We look for the biaxial strain in the (110) plane that brings the minimum direct gap of KNaNbSbO6 (F-43m) to 3.2 eV, allowing a deviation of 0.1 eV. Each run uses G0W0@PBE in VASP. These calculations use structures that had already been relaxed with PBE. Keep in mind that the crystal can be computed at -1.5, 0, +1.5 and +3 % only.

The first run, at 0 %, gives 3.8 eV. Since the result is too high and one point alone does not give a direction, a second run follows at −1.5 %. The result is 4.1 eV. A straight line through the last two runs reaches the target at about +3.0 %. The nearest available setting is +3 %, which gives 3.2 eV. The search is therefore complete after three runs, with the result within the tolerance.